Determination of the pressure yielding a specified band gap for SiGe (P3m1)

The question is at which pressure the band gap of SiGe (P3m1) comes to 0.415 eV, within 0.004 eV. It was answered by calculations with LDA using CP2K. Calculations can be performed only at the following settings: 0, 1.5, 3, 4.5 and 6 GPa.

The first run, at 0 GPa, gave 0.433 eV. With the first run placed at the end of the range and its value found to be too high, the settings on one side were excluded. The calculation at 3 GPa followed and gave 0.393 eV. A straight line through the last two runs reaches the target at about 1.4 GPa. The nearest available setting, 1.5 GPa, gave 0.412 eV. At 1.5 GPa, the result of 0.412 eV satisfies the target of 0.415 eV, so that three runs sufficed.